## Searching crystals of space group Pnma for a given density of states near the Fermi level

The search covers 14 crystals of space group Pnma. Target: a density of states near the Fermi level of 0.802 states/eV per atom, within 0.020 states/eV per atom. Each candidate is calculated in turn, with LDA in VASP. These calculations start from structures relaxed with PBEsol. The mean atomic mass of all candidates is already at hand:

\begin{tabular}{lr}
\hline
candidate & mean atomic mass (u) \\
\hline
NiSi & 43 \\
RhGe & 88 \\
MnAs & 65 \\
ZrGa & 80 \\
MnB & 33 \\
TiSi & 38 \\
NiSn & 89 \\
ZrSi & 60 \\
AlAu & 112 \\
TiSe & 63 \\
ZrPb & 149 \\
ZrGe & 82 \\
PtSi & 112 \\
FeB & 33 \\
\hline
\end{tabular}

For crystals of space group Pnma, mean atomic mass and density of states near the Fermi level tend to move in opposite directions. Earlier results show a higher mean atomic mass mostly paired with a lower density of states near the Fermi level. This steers the choice.

1. The first candidate is ZrPb. Its density of states near the Fermi level comes out at 0.342 states/eV per atom.
2. The result is too low. Next is ZrGa, with a lower mean atomic mass (80 u). It gives 0.567 states/eV per atom.
3. That is too low. The next candidate has a lower mean atomic mass: TiSi, at 38 u. It gives 0.302 states/eV per atom.
4. TiSi breaks the rule of thumb. Its result lies further from the target. So the mean atomic mass is not all that counts. To bring the value up to the target, we chose a crystal with a lower mean atomic mass, namely MnB at 33 u. The result is 0.796 states/eV per atom.

This is the crystal that was looked for. The search took four runs.